Finding the biaxial strain in the (0001) plane that gives SiPbP2 (R3m) a chosen strain normal to the plane

At which biaxial strain in the (0001) plane does the strain normal to the plane of SiPbP2 (R3m) come to 0.34 %? The tolerance is 0.04 %. To answer this, I ran PET-MAD-S 1.6+D3(BJ) calculations in UPET. We were limited to runs at -1.6, -0.8, +0.8 and +1.6 %.

The first calculation is at +1.6 %. The result is -0.41 %. So far the result is too low. Since a crystal that is stretched in a plane usually gets thinner across it, the next setting should be +0.8 %. The run with +0.8 % gives -0.19 %. The last two runs define a straight line. This line reaches the target at roughly -1.13 %. The run at the nearest setting, -0.8 %, gives 0.18 %. Following a straight line through the last two points, the target lies near -1.49 %. The next run is therefore at -1.6 %. It gives 0.32 %. The result matches 0.34 % within the tolerance. So the search stops after four runs.

Here are all the runs in the order they were carried out.

```
strain (%)  normal strain (%)
1.6                     -0.41
0.8                     -0.19
-0.8                     0.18
-1.6                     0.32
```